### Which of the crystals of three elements has the wanted transverse speed of sound

We search 10 crystals of three elements for one with a transverse speed of sound of 2.472 km/s. A deviation of up to 0.050 km/s is accepted. Each candidate is calculated in turn with MACE-MPA-0 in MACE 0.3.16. For each candidate, earlier calculations provide the mean nearest-neighbour distance. The table collects these values.

\begin{tabular}{lr}
\hline
candidate & mean nearest-neighbour distance (Å) \\
\hline
Hf2FePt3 (R-3m) & 2.694 \\
TiTaMo2 (Cmm2) & 2.693 \\
TiTaSi2 (Pmm2) & 2.598 \\
Mg2Zn3O5 (Cm) & 1.993 \\
Hf2NbO6 (P-3m1) & 2.186 \\
Al2CO (P-4m2) & 1.933 \\
AlNiCu2 (R-3m) & 2.550 \\
Cs4TeSe5 (Cm) & 2.965 \\
Ge2SnC3 (P3m1) & 1.895 \\
In4As3P (P-43m) & 2.631 \\
\hline
\end{tabular}

We use a rule from earlier results for crystals of three elements. In these crystals, the transverse speed of sound mostly falls as the mean nearest-neighbour distance rises. So a larger mean nearest-neighbour distance points to a lower transverse speed of sound.

1. First, Hf2NbO6 is calculated. Its transverse speed of sound is 3.293 km/s.
2. The value is too high. We therefore choose a crystal with a larger mean nearest-neighbour distance. That crystal is AlNiCu2, with 2.550 Å. It gives 2.864 km/s.
3. A straight line through the last two results puts the target at a mean nearest-neighbour distance of about 2.883 Å. Among the remaining candidates, Cs4TeSe5 comes nearest, at 2.965 Å. It gives 1.154 km/s.
4. A linear estimate suggests a mean nearest-neighbour distance of about 2.645 Å. No remaining candidate is closer to this than In4As3P, at 2.631 Å. The calculation gives 2.093 km/s.
5. The last two results define a straight line. That line reaches the target at a mean nearest-neighbour distance of about 2.496 Å. Of the candidates left, TiTaSi2 is nearest (2.598 Å). It yields 2.449 km/s.

This crystal meets the target within the tolerance. No further candidates are needed.